This record covers a search among 12 crystals that contain gallium for a maximum zone-centre phonon frequency without LO shift of 818 cm⁻¹ within 20 cm⁻¹. The maximum zone-centre phonon frequency without LO shift of each candidate was calculated individually, using PET-MAD-S 1.6+D3(BJ) in UPET 0.3.1.

From earlier calculations, the bulk modulus was available for every candidate:

| candidate | bulk modulus (GPa) |
|---|---|
| Ga5AsP4 (R3m) | 77.79 |
| Al2GaBN4 (I-42m) | 227.76 |
| Ga4In4Se7S (Pm) | 31.72 |
| GaIn2Se3 (P1) | 30.54 |
| Y6AlGaN8 (C2/m) | 170.47 |
| GaP (wurtzite) | 82.76 |
| Ga3InSb4 (P3m1) | 48.37 |
| GaRu2P (P2_1) | 165.54 |
| Ga2In2Se3S (P3m1) | 32.60 |
| GaInSeS (R3m) | 34.01 |
| GaN (wurtzite) | 192.63 |
| AlGa2As3 (Cmc2_1) | 69.53 |

For crystals that contain gallium, earlier results indicated that the maximum zone-centre phonon frequency without LO shift was mostly higher where the bulk modulus was higher. The search made use of this.

Run one was done for Y6AlGaN8 and gave 625 cm⁻¹.

Too low. The next candidate, Al2GaBN4, had a higher bulk modulus (227.76 GPa) and gave 806 cm⁻¹.

The requirement was met, and no further crystals were examined.